At which thickness of a film with (001) faces does the surface energy of WSi2 (I4/mmm) reach 2.701 J/m², within 0.002 J/m²? We answer this with rev-vdW-DF2 calculations in CP2K 2026.2. The available settings are 3.9, 7.8, 11.7 and 15.6 Å. Runs at any other setting are not possible.

At 11.7 Å, the first run gives 2.697 J/m². Too low. With only one point, the direction is unclear. A run at 3.9 Å gives 2.567 J/m². The result moved further from the target. A run on the other side, at 15.6 Å, gives 2.701 J/m². That is within the tolerance, so the search stops here.

The following table collects the runs described above. The first run made is at the top.

```
thickness (Å)  surface energy (J/m²)
11.7                           2.697
3.9                            2.567
15.6                           2.701
```